Matching a target electron affinity within a set of films with (100) faces that contain oxygen

Among 9 films with (100) faces that contain oxygen, we look for one with an electron affinity of 4.808 eV within 0.070 eV, calculating the electron affinity with PBEsol+D3(BJ) in GPAW 26.7.0 for one candidate at a time. We use crystal structures that were relaxed beforehand with PBEsol. The table below collects the band gap of every candidate from earlier calculations.

| candidate | crystal structure | film | band gap (eV) |
|---|---|---|---|
| Ga2O3(100) | – | 12 Å, Ga at the surface | 2.189 |
| AlGa3O6(100) | – | 12 Å, Al at the surface | 2.556 |
| ZnSiO3(100) | C2/m | 17.6 Å | 1.483 |
| SnO2(100) | P4_2/mnm | 11.9 Å | 1.468 |
| Ga3InO6(100) | – | 12 Å, In at the surface | 2.127 |
| SiGeO4(100) | C2/m | 13.1 Å | 0.162 |
| SnSiO4(100) | P-42_1m | 8.9 Å | 1.972 |
| GeO2(100) | P4_12_12 | 5.0 Å | 3.592 |
| SiO2(100) | rutile | 8.4 Å | 4.708 |

Earlier results establish a rule that holds for films with (100) faces that contain oxygen: as the band gap rises, the electron affinity mostly falls. This rule steers the search.

1. The search starts at SiO2(100), whose electron affinity is 3.950 eV.
2. The value falls short of the target, so we move to GeO2(100), whose band gap of 3.592 eV is smaller. It gives 4.833 eV.

With this value within the tolerance, the search has found its crystal after two runs.